Target: a strain normal to the plane of 1.0 % for CsPbBr3 (Pnma), within 0.2 %, reached by adjusting the biaxial strain in the (001) plane. Method: PET-OMAD-S, in UPET 0.3.1. Within this protocol, a run can be made at each of -2.4, -1.2, +1.2 and +2.4 %, and at no setting outside this list.

Starting at +1.2 %, the result is -1.0 %. The value so far is too low. Since a crystal that is stretched in a plane usually gets thinner across it, the next run moves to -2.4 %, which gives 2.2 %.

A linear estimate from the last two points puts the target near -1.0 %, so the run is made at -1.2 %, the closest setting available, and gives 1.1 %. With this the target of 1.0 % is met within the tolerance, and the search is complete.